Setting the mean nearest-neighbour distance of Y2ZrO5 (C2/c) through control of biaxial strain in the (001) plane

This section determines the biaxial strain in the (001) plane at which the mean nearest-neighbour distance of Y2ZrO5 (C2/c) reaches 2.1480 Å, within 0.0009 Å. The answer is obtained from MACE-MPA-0+D3(BJ) calculations in MACE. The available runs are restricted to the settings 0, +0.75, +1.5 and +2.25 %.

A first calculation at 0 % gives 2.1361 Å. As the current value is too low and stretching a crystal usually moves its atoms apart, the search moves to +1.5 %. The result there is 2.1484 Å.

With this result the target of 2.1480 Å is met within the tolerance, and the search ends. The setting for exactly 2.1480 Å, interpolated between the runs, is about +1.451 %.